The aim is to find the strain along [0001] under uniaxial stress at which Zr3TiZn8 (R3m) has a volume per atom of 16.20 Å³ to within 0.01 Å³. Each run is an r2SCAN calculation in VASP 6.6.1. The accessible settings are limited to 0, +0.75, +1.5 and +2.25 %.

The first run, at 0 %, gives 16.09 Å³. The search moves to +1.5 %, because the value is too low and stretching a crystal usually gives it more volume. The result there is 16.20 Å³. The tolerance is met, and the search concludes.